**The minimum direct gap of HfSi3Ge2N8 (C2) as a function of biaxial strain in the (001) plane: locating a target value**

The aim here is to find the biaxial strain in the (001) plane at which the minimum direct gap of HfSi3Ge2N8 (C2) comes to 3.260 eV, within 0.020 eV. Each step is an HSE06@PBE calculation run in GPAW. We take the structures as relaxed with r2SCAN, a separate method from the one behind the tabulated values. Since calculations could be done at -3, -2, -1 and 0 % only, the question must be answered among these values.

Starting at 0 %, we find 3.472 eV. Starting from the end of the range gave a value that was too high. That leaves settings on one side only. With −1 % the result is 3.373 eV. The linear estimate from the last two runs is about −2.1 %. The nearest setting we can use is −2 %, giving 3.268 eV. That is close enough to 3.260 eV, and the search stops after three runs.

Here, in the order they were made, are all the runs discussed above.

\begin{tabular}{lr}
\hline
strain (\%) & minimum direct gap (eV) \\
\hline
0 & 3.472 \\
-1 & 3.373 \\
-2 & 3.268 \\
\hline
\end{tabular}